We determine the pressure at which the lattice parameter c of Al2O3 (C2/m) reaches 5.657 Å to within 0.002 Å, using PBEsol calculations performed with GPAW. The available runs are restricted to settings of 0, 2.5, 5, 7.5 and 10 GPa.

The search starts at 2.5 GPa and returns 5.638 Å. The current value is too low. As pressure usually shortens the lattice parameters, the appropriate next setting is 0 GPa, for which the calculation returned 5.656 Å. This falls within the tolerance, and the search is accordingly concluded.